For CdCu2GeSe4 (I-42m), which thickness of a film with (100) faces brings the electron affinity to 4.958 eV, give or take 0.030 eV? We find out by running r2SCAN in VASP 6.6.1. The crystal structures had been relaxed beforehand, using PBEsol. In this set of calculations, runs are possible at 5.7, 8.6, 11.5 and 14.3 Å and nowhere in between.

A first run at 11.5 Å comes out at 4.874 eV.

This lies below the target. To see which way the value moves, we run at 5.7 Å as well and get 4.409 eV.

Wrong direction. Going to the other side, at 14.3 Å, we get 4.952 eV.

That meets the target, so we stop after three runs.